The question addressed here is which share of Si replaced by Al yields a distance to the site's neighbours of 2.581 Å for HfTi7Si8 (Pm), within 0.002 Å. It is answered by PBEsol calculations in the unnamed code. Runs can be carried out at 0, 3.12, 6.25 and 12.5 % and at no other settings.

The search is started at 3.12 %, which yields 2.625 Å. The result exceeds the target. The direction of change cannot be inferred from one run alone, so a second run is made at 12.5 %. It gives 2.630 Å. The previous step went in the wrong direction, so the next calculation is performed at 0 %, on the other side, and gives 2.580 Å. Since the deviation from 2.581 Å is within the tolerance, this setting was accepted and the search was terminated after three runs. By interpolating between the calculated points, a setting of about 0.07 % is estimated for a value of exactly 2.581 Å.